Screening maximum zone-centre phonon frequencies without LO shift of crystals of three elements

Search among 8 crystals of three elements for one with a maximum zone-centre phonon frequency without LO shift of 150.24 cm⁻¹, with a tolerance of 10.00 cm⁻¹. The maximum zone-centre phonon frequency without LO shift of each candidate is calculated in turn, with MACE-MPA-0 in MACE 0.3.16. Previous calculations give these mean nearest-neighbour distances for the candidates.

```
candidate     structure  mean nearest-neighbour distance (Å)
TiCrCo4           F-43m                               2.4826
SiGeSn2          P2_1/m                               2.4957
VMoC2            P4/mmm                               2.1367
CdPbSe2            P3m1                               2.7684
Zn2HgTe3     I2_12_12_1                               2.7446
ThPdSn     half-Heusler                               2.9499
Cd4HgTe5           Imm2                               2.8770
Hf3WO8             Cmmm                               2.0931
```

Among crystals of three elements, a larger mean nearest-neighbour distance has mostly gone with a lower maximum zone-centre phonon frequency without LO shift in earlier results, so the choice is made with that in mind.

1. Zn2HgTe3 is calculated first and gives 170.84 cm⁻¹.
2. The result lies above the target, so the search moves to a larger mean nearest-neighbour distance. CdPbSe2, at 2.7684 Å, gives 154.08 cm⁻¹.

This is the crystal we were looking for, so the search stops here.